# A search over the biaxial strain in the (0001) plane for the mean nearest-neighbour distance of MgTe (wurtzite)

This section determines the biaxial strain in the (0001) plane for which MgTe (wurtzite) attains a mean nearest-neighbour distance of 2.7640 Å, to within 0.0020 Å, using r2SCAN+D3(BJ) calculations in VASP. Only the settings -2.4, -1.2, 0, +1.2 and +2.4 % are available for the runs.

At 0 %, the first run gives a value of 2.7797 Å. Stretching a crystal usually moves its atoms apart, as is known from physics. With the current value too high, this fixes the side on which the next setting lies, and -2.4 % was therefore run. Its result was 2.7509 Å. The last two runs define a straight line that crosses the target at about -1.3 %. Of the available settings, -1.2 % is closest, and it yields 2.7646 Å. This is within the tolerance, and the search ends here after three runs.

The runs discussed so far are summarised in the table below, which keeps the order in which they were performed.

```
strain (%)  mean nearest-neighbour distance (Å)
0                                        2.7797
-2.4                                     2.7509
-1.2                                     2.7646
```